The question is at which pressure the density of ZrHf2SiO8 (Cm) reaches 7.27 g/cm³, within 0.04 g/cm³. I answered it with PBE calculations in VASP 6.6.1. The settings available are 0, 2.5, 5, 7.5 and 10 GPa. No other values can be run.

I started at 0 GPa, which gives 6.42 g/cm³. The value so far is too low. Since pressure raises the density, the next setting to try is 2.5 GPa, and that gives 6.73 g/cm³. Fitting a straight line to the last two runs suggests 6.9 GPa. The closest setting on offer is 7.5 GPa, and the result is 7.08 g/cm³. Drawing a straight line through the last two points puts the target near 10.2 GPa. The closest setting I can use is 10 GPa, and it gives 7.24 g/cm³. That is within the tolerance, so the search stops here.